To settle which biaxial strain in the (001) plane yields a density of 7.613 g/cm³ for Nb2W2TeSe7 (Pm), within 0.040 g/cm³, a series of r2SCAN+D3(BJ) calculations was run in VASP 6.6.1. Because runs can only be performed at -3, -1.5, 0, +1.5 and +3 %, the question comes down to choosing among these settings.

The first run, at 0 %, gives 7.807 g/cm³.

It is known that stretching a crystal usually lowers its density. Since the value found so far is too high, the search shifts accordingly to +3 %, where the result is 7.442 g/cm³.

A straight line through the last two runs reaches the target at about +1.6 %. The nearest available setting is +1.5 %, which gives 7.622 g/cm³.

With that, the target of 7.613 g/cm³ is met within the tolerance, and three runs turned out to be enough.